Screening crystals that contain silicon for a given product of resistivity and mean free path

A product of resistivity and mean free path of 9.52 ×10⁻¹⁶ Ω m², within 0.30 ×10⁻¹⁶ Ω m², is sought among 9 crystals that contain silicon. Candidates are calculated one after another with r2SCAN in the unnamed code.

The volume per atom of every candidate is known from earlier calculations. It is listed in the following table.

```
candidate          volume per atom (Å³)
NbNi2Si2 (I4/mmm)                12.762
MoSiC2 (R3m)                     11.605
WSiC2 (R3m)                      11.616
ZrNi2Si2 (I4/mmm)                13.562
Ti3MoSi2 (P-3m1)                 14.765
NbSiC2 (R3m)                     12.301
HfNi2Si2 (I4/mmm)                13.343
TaNi2Si2 (I4/mmm)                12.649
VSiC2 (R3m)                      10.914
```

Earlier results for crystals that contain silicon show that those with a larger volume per atom mostly have a smaller product of resistivity and mean free path. This trend guided the choice of candidates.

The first calculation, for TaNi2Si2, gives 13.64 ×10⁻¹⁶ Ω m². This exceeds the target. ZrNi2Si2 is chosen next, since its volume per atom of 13.562 Å³ is larger. The result is 9.64 ×10⁻¹⁶ Ω m². The crystal meets the condition. The search took two runs.